Which of 9 crystals that contain yttrium has a density of states at the Fermi level of 0.172 states/eV per atom, within 0.020 states/eV per atom? The density of states at the Fermi level is calculated for one candidate at a time, with PBE in CP2K.

The volume per atom of each candidate is known from earlier calculations. The table below lists them.

| candidate | volume per atom (Å³) |
|---|---|
| YNbC2 (R-3m) | 13.2 |
| LaYPt4Sn4 (P4mm) | 23.2 |
| LaYPt4Si4 (P4mm) | 18.0 |
| YAlInSb3 (I4mm) | 28.1 |
| YAlInP3 (I4mm) | 20.5 |
| YAlInAs3 (I4mm) | 22.9 |
| YB6 (Pm-3m) | 9.8 |
| YTaC2 (R-3m) | 13.1 |
| LaYPt4Ge4 (P4mm) | 19.5 |

Earlier results for crystals that contain yttrium show a trend. Those with a larger volume per atom mostly have a higher density of states at the Fermi level. This guides the choice of the next candidate.

First: YAlInSb3. Result: 0.473 states/eV per atom. The value is too high, so the search moves to a smaller volume per atom. LaYPt4Si4 has 18.0 Å³, and its result is 0.512 states/eV per atom. LaYPt4Si4 went the wrong way. So the volume per atom alone does not decide the result. The search continues. To bring the result down, YB6 was tried, having a smaller volume per atom of 9.8 Å³. It gives 0.119 states/eV per atom. The value is too low, so the search moves to a larger volume per atom. YTaC2 has 13.1 Å³, and its result is 0.162 states/eV per atom. The target was 0.172 states/eV per atom. This crystal meets it. No further candidates are needed.